We want to find the biaxial strain in the (0001) plane at which ZnSnO3 (R3c) has a volume per atom of 11.63 Å³, within 0.02 Å³. The runs are done with PET-OMAD-S in UPET. Keep in mind that calculations are available only at 0, +1, +2 and +3 %, so the answer has to be one of these settings.

At 0 %, the first calculation yields 11.28 Å³.

So far the result is too low. Recall that stretching a crystal usually gives it more volume. Following that, we try +1 % next and obtain 11.39 Å³.

A linear estimate from the last two points puts the target near +3.2 %. We take the closest setting, +3 %, and obtain 11.63 Å³.

The run at +3 % gives 11.63 Å³ and meets the target of 11.63 Å³, after three runs.

To close, the table shows all runs in the order in which they were made.

| strain (%) | volume per atom (Å³) |
|---|---|
| 0 | 11.28 |
| 1 | 11.39 |
| 3 | 11.63 |